The aim is to determine the share of Ir replaced by Cu at which the mean nearest-neighbour distance of Ir (fcc) reaches 2.4838 Å to within 0.0100 Å. The question is addressed through calculations with LDA in Quantum ESPRESSO. Runs were possible at 0, 25, 50, 75 and 100 % only, and the discussion below is confined to these settings.

As a starting point, the calculation at 25 % gives 2.6602 Å. This value is above the target, and a single run does not reveal in which direction the setting should change. A second calculation is therefore made at 75 %, giving 2.5513 Å.

Since the direction was correct but the step too small, the search proceeds further, to 100 %, where the value is 2.4875 Å. The deviation from the target is within the tolerance. The search is accordingly complete after three runs.